A target refractive index among crystals of three elements

This search runs through 14 crystals of three elements one by one. It stops at a refractive index of 4.288, within 0.050. All calculations use PBE in VASP. Earlier calculations give the band gap of each candidate:

| candidate | structure | band gap (eV) |
|---|---|---|
| TaAlO4 | Cmmm | 1.86 |
| TiSiO4 | P-6m2 | 3.81 |
| MgSiN2 | P3m1 | 1.46 |
| Na2Sn2O3 | R-3m | 1.55 |
| ZrCoAs | half-Heusler | 1.21 |
| CaCO3 | R-3c | 5.02 |
| Al5GaP6 | P3m1 | 1.56 |
| AlBO3 | R-3c | 5.82 |
| BaSr3S4 | Pm-3m | 2.33 |
| ScAlO3 | R3m | 3.98 |
| ScClO | P4/nmm | 4.06 |
| ZrTiO4 | Pc | 2.85 |
| HfSnO4 | P-4m2 | 1.76 |
| CsTlI2 | P-3m1 | 2.87 |

Among crystals of three elements, a larger band gap mostly goes with a lower refractive index. Earlier results show this. The choice of candidate follows it.

The search starts with HfSnO4. The result is 2.293. The result is too low. Next is ZrCoAs, with a smaller band gap (1.21 eV). It gives 4.290. This is the crystal sought. The search ends after two runs.